**Tuning the minimum direct gap of SnO (P4/nmm) by number of layers**

SnO (P4/nmm), minimum direct gap. Want 1.625 eV, within 0.050 eV. Will scan number of layers. PBEsol+D3(BJ) calculations in GPAW. Before these runs, all structures were relaxed with PBE+D3(BJ). We can compute at 1, 2, 3 and 4 layers and at no other settings.

First calculation at 2 layers gives 2.066 eV. Value too high so far. Direction unknown, so tried 3 layers. Got 1.727 eV. Good direction. Not enough. Tried 4 layers: 1.604 eV. This is within the tolerance of the target. The search ends.